Finding the share of Zn replaced by Cd that gives MgZn2O3 (Cm) the wanted band gap

Problem: at which share of Zn replaced by Cd does the band gap of MgZn2O3 (Cm) reach 1.08 eV, to within 0.05 eV? We answer this with PBE+D3 calculations in SIESTA. Keep in mind that calculations are available only at 0, 25, 50, 75 and 100 %, so the answer has to be one of these settings.

The calculation at 75 % comes out at 0.69 eV. Too low. To learn which direction helps, we make a second run at 50 % and obtain 0.88 eV. Fitting a straight line to the last two results suggests 24 %. Rounding to the nearest available setting, we run 25 % and get 1.06 eV. The result lies within the tolerance, and we are done.

To close, the table shows all runs in the order in which they were made.

```
share replaced (%)	band gap (eV)
75	0.69
50	0.88
25	1.06
```